### Finding the strain along a shortest lattice vector under uniaxial stress that gives WSeS (single layer) a chosen electron affinity

Calculations with vdW-DF-C09 in SIESTA are used to answer one question: at which strain along a shortest lattice vector under uniaxial stress does WSeS (single layer) reach an electron affinity of 3.76 eV, within 0.02 eV? Only a fixed set of settings can be run: 0, +1, +2 and +4 %.

Our first run is at 0 %. It yields 3.67 eV. The opening run, at one extreme of the settings, fell short of the target. Because of this, only settings on one side are left. We try +2 % next and obtain 3.82 eV. Drawing a straight line through the last two results, we expect the target near +1.2 %. We run at +1 %, the closest setting available, and obtain 3.75 eV. This meets the target of 3.76 eV within the tolerance. The search took three runs.